At which pressure does BN (P6_3/mmc) have a minimum direct gap of 3.22 eV, within 0.02 eV? Calculations with rev-vdW-DF2 in Quantum ESPRESSO provide the answer. It is worth keeping in mind that the runs are limited to a fixed set of settings, namely 0, 1.5, 3 and 4.5 GPa.

The first run, at 3 GPa, gives 3.27 eV.

The result is too high, but from one point we cannot yet see the direction. A second run at 1.5 GPa gives 3.41 eV.

The direction was wrong, and we switch to 4.5 GPa, on the other side. There the value is 3.16 eV.

Since 3 GPa and 4.5 GPa are adjacent settings and the target of 3.22 eV lies between their results, the search cannot be refined any further. Neither result is within the tolerance. We report 3 GPa as the closer one, with 3.27 eV. Drawing a straight line between the two results, the target would be reached at about 3.7 GPa.